Matching a required mean nearest-neighbour distance among crystals that contain silicon

Which of 9 crystals that contain silicon has a mean nearest-neighbour distance of 2.3933 Å, within 0.0200 Å? The mean nearest-neighbour distance is calculated with LDA in GPAW 26.7.0 for one candidate at a time.

The candidates and their known mean atomic masses are as follows.

| candidate | structure | mean atomic mass (u) |
|---|---|---|
| Si4Ge3Sn2C3 | P3m1 | 50.3 |
| ScAuSi | half-Heusler | 90.0 |
| GaSi | I-4m2 | 48.9 |
| Hf2SiGeS2 | P-4m2 | 87.0 |
| Si3N4 | P6_3/m | 20.0 |
| SiSe2 | rutile | 62.0 |
| Mo6SiGe | F4_132 | 84.6 |
| CeYCo4Si4 | C2/m | 57.7 |
| Al3Ru4Si | Im-3m | 64.2 |

For crystals that contain silicon, previous results indicate that the mean nearest-neighbour distance is mostly larger where the mean atomic mass is higher. The search uses this to select candidates. The calculation for the first candidate, ScAuSi, yields 2.6293 Å. Too high a result calls for a lower mean atomic mass. The choice falls on Al3Ru4Si, whose mean atomic mass is 64.2 u, and it gives 2.5412 Å. A linear estimate from the last two results places the target near a mean atomic mass of 20.9 u. The closest remaining candidate is Si3N4, at 20.0 u, which yields 1.7298 Å. By a linear estimate, a mean atomic mass of about 56.1 u should meet the target. Among the remaining crystals, CeYCo4Si4 lies nearest with 57.7 u. Its result is 2.3851 Å. The result agrees with 2.3933 Å within the tolerance, which identifies this crystal as the one sought.